# Determination of the share of Ni replaced by Pd that sets the volume per atom of FeNiB2 (Pmn2_1)

This search looks for the share of Ni replaced by Pd that gives FeNiB2 (Pmn2_1) a volume per atom of 8.055 Å³, allowing 0.060 Å³. All runs are done in VASP with PBE. The available settings are restricted to 0, 25, 75 and 100 %.

A first calculation at 25 % gives 8.236 Å³. This is above the target. One run does not show which direction lowers the value, so a second run is made at 75 %. It gives 8.832 Å³. A straight line through the two latest results gives about 10 %. The nearest setting that can be used is 0 %. It gives 7.916 Å³. The search stops here without success. 8.055 Å³ falls between the results for 0 % and 25 %, which are adjacent settings, and neither comes within the tolerance. The nearest value, 7.916 Å³, belongs to 0 %. Interpolating linearly gives about 11 % for the target.